For NbMn2 (P6_3/mmc), the mean nearest-neighbour distance depends on the strain along [11-20] under uniaxial stress. We look for the setting that gives 2.4969 Å, within 0.0010 Å, using MACE-MPA-0 in MACE 0.3.16. The available settings are limited to -1.5, -1, -0.5 and 0 %. Other settings cannot be computed.

The first run, at 0 %, gives 2.5083 Å. Here the result is too high. Since stretching a crystal usually moves its atoms apart, we can tell where to look rather than guess. The next run uses -1 %, and it yields 2.4943 Å. The runs at -1 % and 0 % bracket the target. A run at -0.5 %, which lies between them, gives 2.5012 Å. We have now tried -1 % and -0.5 %, which sit next to each other among the settings. Their results lie on either side of 2.4969 Å, but neither is close enough. The best we can report is -1 %, with 2.4943 Å. A straight line between the two points meets the target at roughly -0.81 %.

For reference, all of these runs are collected in the table that follows. They appear in the order in which they were carried out.

| strain (%) | mean nearest-neighbour distance (Å) |
|---|---|
| 0 | 2.5083 |
| -1 | 2.4943 |
| -0.5 | 2.5012 |